I wanted to find the pressure at which Sc2GaN3 (Immm) has a lattice parameter a of 3.0968 Å, give or take 0.0040 Å, and used PET-OMat-S+D3(BJ) in UPET to get there. I can only run the calculations at 0, 5, 10 and 20 GPa, so the answer has to come from one of those settings.

First I tried 10 GPa. That gives 3.0751 Å. The current value is too low. I went to 0 GPa because pressure usually shortens the lattice parameters, and that run returned 3.1176 Å. The straight line through the last two results hits the target around 4.9 GPa. The closest setting is 5 GPa, and that gives 3.0956 Å. That meets the target within the tolerance, after three runs.

I've put every run from above into the table below, in chronological order.

| pressure (GPa) | a (Å) |
|---|---|
| 10 | 3.0751 |
| 0 | 3.1176 |
| 5 | 3.0956 |